Which of 11 films that contain vanadium reaches a work function of 4.769 eV within 0.050 eV? We answer this by calculating each candidate in turn with r2SCAN in the unnamed code.

The table below lists the mean nearest-neighbour distance of every candidate from earlier calculations.

| candidate | crystal structure | film | mean nearest-neighbour distance (Å) |
|---|---|---|---|
| V2AlC(10-10) | P6_3/mmc | 7.5 Å | 2.1455 |
| V8N(100) | P4_2/mnm | 8.6 Å | 2.1998 |
| TaNbVWO8(100) | Imm2 | 10.0 Å | 1.9078 |
| VMoN2(11-20) | P-6m2 | 6.9 Å | 2.0130 |
| VGe2(11-20) | P6_222 | 4.0 Å | 2.4736 |
| TiVGe4(110) | F222 | 6.4 Å | 2.5055 |
| V8Au(110) | I4/mmm | 18.8 Å | 2.5386 |
| V3Al2WC2(11-20) | P3m1 | 5.8 Å | 2.1333 |
| Sr2VO4(001) | I4/mmm | 18.8 Å | 2.1068 |
| TiV2C2(11-20) | R-3m | 10.3 Å | 1.9848 |
| TaNb2VRu4(010) | – | 12 Å, V at the surface | 2.5686 |

The search draws on earlier results for films that contain vanadium, in which the work function is mostly larger where the mean nearest-neighbour distance is larger.

V8Au(110) comes first and gives 4.663 eV. Since the value lies below the target, we choose a larger mean nearest-neighbour distance and calculate TaNb2VRu4(010) (2.5686 Å), which gives 4.738 eV. With this result the search finds its crystal and stops after two runs.